Calculations with PBEsol in VASP 6.6.1, carried out for one candidate at a time, are used to find which of 13 crystals of space group I-42d has an isotopically pure lattice thermal conductivity at 300 K of 9 W/(m K) within 2 W/(m K).

Each candidate's transverse speed of sound has been determined in earlier calculations. The values are as follows.

```
candidate  transverse speed of sound (km/s)
In2AsP                                  2.4
Be2SeS                                  4.2
GaAlAs2                                 3.0
ZnSnSb2                                 2.0
CdSiP2                                  3.2
ZnGeAs2                                 2.7
SiSe2                                   1.9
CdPbP2                                  2.0
ScInN2                                  2.9
InCuSe2                                 2.0
NaPN2                                   5.2
GeSe2                                   1.5
GaInN2                                  3.4
```

Earlier calculations on crystals of space group I-42d indicate that transverse speed of sound and isotopically pure lattice thermal conductivity at 300 K mostly rise together: a higher transverse speed of sound usually accompanies a higher isotopically pure lattice thermal conductivity at 300 K. The candidates are chosen accordingly.

The search begins with ScInN2, whose isotopically pure lattice thermal conductivity at 300 K comes out as 32 W/(m K). Since the result is too high, ZnSnSb2 is chosen next for its lower transverse speed of sound (2.0 km/s). Its calculation yields 10 W/(m K). The result matches the target of 9 W/(m K) within the tolerance, so this is the crystal that was looked for.